# Search over strain along [1-100] under uniaxial stress for a given minimum direct gap of Ga2O3 (R-3c)

This section determines, by PBEsol calculations in VASP 6.6.1, the strain along [1-100] under uniaxial stress that brings the minimum direct gap of Ga2O3 (R-3c) to 2.833 eV with a tolerance of 0.006 eV. Only the settings -1.5, -0.75, 0, +0.75 and +1.5 % are available for these runs.

A first calculation at +0.75 % returns 2.877 eV.

The value is too high. With only one point there is no indication of direction, so a second run follows at +1.5 %, giving 2.829 eV.

This falls within tolerance, so the search is complete after two runs.

Interpolation between the results puts the setting for exactly 2.833 eV at approximately +1.437 %.